# Target mean nearest-neighbour distance for BeCdSeS (P3m1): search over biaxial strain in the (0001) plane

The search looks for the biaxial strain in the (0001) plane that brings the mean nearest-neighbour distance of BeCdSeS (P3m1) to 2.2800 Å within 0.0007 Å, using PBEsol calculations in VASP 6.6.1. Each run must use one of the following settings: -2.25, -1.5, -0.75 and 0 %.

The first run, at 0 %, gives 2.2839 Å. The value is too high, and stretching a crystal usually moves its atoms apart. The next setting is therefore -1.5 %, with a result of 2.2750 Å. Drawing a straight line through the last two runs puts the target at about -0.66 %. The run at -0.75 %, nearest to it, gives 2.2795 Å. The tolerance is met, which completes the search after three runs.